Target: an effective electron mass of 0.472 mₑ ± 0.020 mₑ, sought among 17 crystals that contain aluminium. Each candidate is a separate r2SCAN+rVV10 calculation in VASP. Geometry relaxation was done separately with r2SCAN, and the resulting structures were used as they stood.

For each candidate, the band gap is already known from earlier calculations and is given here.

| candidate | structure | band gap (eV) |
|---|---|---|
| La2ScAlO6 | P4/mmm | 3.388 |
| LuAlO3 | P6_3/mmc | 4.122 |
| Al2Ga6AsP7 | P3m1 | 1.566 |
| Al3InO6 | R3 | 4.439 |
| La2YAlO6 | P4/mmm | 2.254 |
| AlGaIn2O6 | Cm | 2.411 |
| Sc3AlInN5 | Cm | 1.298 |
| ScAlGa2N4 | Pm | 3.168 |
| Al2O3 | R-3c | 7.133 |
| YAl2In2N5 | I-4m2 | 1.268 |
| LaAl2BiO6 | P4_2/mcm | 3.339 |
| La2LuAlO6 | C2/m | 4.224 |
| Al2CO | P-4m2 | 1.367 |
| ZnAl4CdSe8 | C2 | 2.687 |
| AlBiO3 | P6_3/mmc | 1.702 |
| Al3In5N8 | P3m1 | 0.864 |
| YAl4N5 | I4/mmm | 1.147 |

The choice was guided by earlier results for crystals that contain aluminium: where the band gap is larger, the effective electron mass is mostly larger as well.

1. A first calculation for Al3In5N8 returns 0.128 mₑ.
2. With the result too low, the next choice is La2ScAlO6, which has a larger band gap (3.388 eV). The calculation gives 0.591 mₑ.
3. On a linear estimate the target corresponds to a band gap of about 2.739 eV. Among those left, ZnAl4CdSe8 lies closest with 2.687 eV. Its result is 0.209 mₑ.
4. Taking the last two results as points on a straight line places the target at a band gap near 3.170 eV. With 3.168 eV, ScAlGa2N4 is the nearest remaining candidate. It gives 0.282 mₑ.
5. As the result falls short of the target, the next candidate has a larger band gap. LaAl2BiO6 (3.339 eV) yields 0.477 mₑ.

The result lies within the tolerance, which makes this the crystal being looked for.